Among 14 crystals with the Heusler structure that contain gold, one is sought whose maximum zone-centre phonon frequency without LO shift is 221.8 cm⁻¹ within 5.0 cm⁻¹. Calculations with PBEsol in GPAW are run on one candidate after another. Here is the volume per atom of each candidate, from earlier calculations.

```
candidate	volume per atom (Å³)
AuPd2Bi	17.80
MgZn2Au	15.51
MnAlAu2	15.73
AgAuPd2	15.82
LiGa2Au	15.72
Zn2AgAu	15.22
Ag2AuSn	18.48
CuAu2Sn	17.36
Ni2AuSn	14.28
Cd2AgAu	18.11
CdAg2Au	17.43
Ca2AuN	18.53
Ca2AuAs	22.92
RbKAu2	30.90
```

Earlier results for crystals with the Heusler structure that contain gold show that those with a larger volume per atom mostly have a lower maximum zone-centre phonon frequency without LO shift. We use this to choose the next candidate.

The first candidate is Ca2AuAs. Its maximum zone-centre phonon frequency without LO shift comes out at 194.7 cm⁻¹. The result is too low. We move to Ca2AuN, whose volume per atom is smaller at 18.53 Å³, and get 218.8 cm⁻¹. That does it. Ca2AuN gives 218.8 cm⁻¹, close enough to 221.8 cm⁻¹.